Task: which of 14 crystals of space group Pmm2 has a Young's modulus of 103.24 GPa, within 8.00 GPa? We calculate the Young's modulus with MACE-MPA-0 in MACE 0.3.16, one candidate at a time.

Earlier calculations provide one more number per candidate, the volume per atom. See the table.

\begin{tabular}{lr}
\hline
candidate & volume per atom (Å³) \\
\hline
Ga6Bi5Sb & 32.1 \\
Ir5Re3 & 14.6 \\
Ga3InSb4 & 31.3 \\
MgZnPI & 28.7 \\
Al2InBSb2P2 & 23.5 \\
KLaZr2O6 & 14.8 \\
MnCoNi5Pd & 11.8 \\
InCuAg2 & 17.7 \\
FeCoNi2 & 11.2 \\
Al3BAs2P2 & 19.7 \\
Al3InSb4 & 31.3 \\
AlInAsP & 24.8 \\
In2NiCuAg4 & 17.2 \\
Al4Ni2RhIr & 12.9 \\
\hline
\end{tabular}

Which candidate comes next? For crystals of space group Pmm2, earlier results help. A larger volume per atom there mostly means a lower Young's modulus.

The search begins with MgZnPI, which gives 32.54 GPa. This is too low. So we pick a crystal with a smaller volume per atom: AlInAsP, with 24.8 Å³. It gives 81.95 GPa. A linear estimate from the last two results gives a volume per atom of about 23.1 Å³. Among the crystals left, Al2InBSb2P2 is nearest, at 23.5 Å³. It gives 69.56 GPa. Al2InBSb2P2 gives a result further from the target. This contradicts the rule of thumb. Other things besides the volume per atom matter. We keep searching. To bring the result up, Al3BAs2P2 was taken next, as its volume per atom of 19.7 Å³ is smaller. It gave 104.26 GPa. The search ends here, after four runs. This is the crystal we looked for.